At which share of Al replaced by Ga does the lattice parameter c of LiAlO2 (R3m) come to 15.67 Å, within 0.01 Å? This is determined from MACE-MPA-0 calculations carried out in MACE 0.3.16. Within the present scheme, calculations are possible exclusively at 0, 33.3, 66.7 and 100 %.

The first run, at 0 %, gives 15.58 Å. The search began at an extreme of the available settings. The value obtained there was too low, which leaves only settings on one side. Of these, 66.7 % is taken next and gives 15.76 Å. A straight line through the last two runs reaches the target at about 33 %. The nearest available setting, 33.3 %, gives 15.66 Å. With this result inside the tolerance, the search ends.